For 16 crystals that contain lead, the question is which one has a band gap of 1.7 eV within 0.1 eV. Runs use G0W0@PBE with VASP, one crystal at a time. The geometries were relaxed with PBEsol prior to these calculations.

Known values of mean atomic mass for all candidates:

| candidate | mean atomic mass (u) |
|---|---|
| CaPbF4 (R-3m) | 54 |
| CdPb2SeS2 (P-3m1) | 112 |
| HgPbSe2 (P3m1) | 141 |
| CaPbS2 (R-3m) | 78 |
| PbTiO3 (R3m) | 61 |
| PbICl (half-Heusler) | 123 |
| LiRePb2O6 (Fm-3m) | 70 |
| CaTi2PbO6 (P4/mmm) | 44 |
| Cd2PbSeS2 (P3m1) | 96 |
| ZrAl2PbO6 (P4/mmm) | 45 |
| CaPbS2 (P4/mmm) | 78 |
| BaPbS2 (R-3m) | 102 |
| PbTiO3 (Amm2) | 61 |
| Pb2CO6 (C2) | 58 |
| HfPdPb (half-Heusler) | 164 |
| ZrTiPb2S6 (Amm2) | 75 |

The candidates are crystals that contain lead. Earlier results for crystals that contain lead indicate that a higher mean atomic mass mostly comes with a smaller band gap, and this guides which candidate is tried.

Starting with CdPb2SeS2, the calculated band gap is 1.0 eV.

The result falls short of the target. Next is Cd2PbSeS2, whose mean atomic mass is lower at 96 u, and it gives 1.7 eV.

The search stops here, since this crystal meets the target. Total: two runs.